At which strain along [100] under uniaxial stress does the volume per atom of Ge2Bi2Te5 (Cm) reach 33.59 Å³, within 0.02 Å³? Calculations with r2SCAN in VASP answer this. The choice of setting is limited to 0, +0.75, +1.5 and +2.25 %.

The first run is at 0 %. It gives 33.42 Å³.

The current value is too low. Physics tells us that stretching a crystal usually gives it more volume. This points to +0.75 %, which gives 33.58 Å³. 33.58 Å³ at +0.75 % meets the target. Done after two runs.